Suppose we need the density of Ag (fcc) to be 10.028 g/cm³, within 0.005 g/cm³. Calculations with PBE in CP2K tell us which strain along [110] under uniaxial stress achieves this. Calculations are available only at the following settings: 0, +1.2, +2.4 and +3.6 %.

We begin at +3.6 % and obtain 9.958 g/cm³. The value so far is too low. Since stretching a crystal usually lowers its density, the next setting to try is +1.2 %, which gives 10.026 g/cm³. This is close enough to 10.028 g/cm³ to end the search, which took two runs in total.